Screening films that contain indium for a target ionisation energy

The search covers 12 films that contain indium, with a target ionisation energy of 6.552 eV and a tolerance of 0.070 eV. The ionisation energy of one candidate at a time is calculated with LDA in the unnamed code. Values of band gap for all candidates are available from previous calculations:

| candidate | crystal structure | film | band gap (eV) |
|---|---|---|---|
| ScInCdO4(11-20) | R3m | 3.4 Å | 2.038 |
| In3Sb2P(110) | – | 14 Å, P at the surface | 0.277 |
| InGaZnO4(11-20) | R3m | 8.2 Å | 1.454 |
| In2S3(11-20) | R-3 | 12.9 Å | 0.999 |
| In4As3N(11-20) | R3m | 10.2 Å | 0.337 |
| InP(10-10) | wurtzite | 10.7 Å | 0.988 |
| ScInO3(0001) | R-3 | 14.2 Å | 3.001 |
| AlInP2(11-20) | R3m | 9.9 Å | 0.936 |
| YSc2In2N5(010) | Imm2 | 6.9 Å | 0.842 |
| InSb(110) | zinc blende | 4.6 Å | 1.000 |
| InCuPI(11-20) | R3m | 18.6 Å | 0.762 |
| In2SiS(11-20) | R3m | 8.5 Å | 0.333 |

Among films that contain indium, those with a larger band gap have mostly had a higher ionisation energy in earlier results, and the search uses this as a guide.

The search starts with InP(10-10), which gives 5.292 eV.

With the result too low, the search turns to a larger band gap. ScInCdO4(11-20), with 2.038 eV, gives 6.320 eV.

The result is too low. The next candidate, ScInO3(0001), has a larger band gap (3.001 eV) and gives 6.516 eV.

This lies inside the tolerance, which identifies this crystal as the one sought.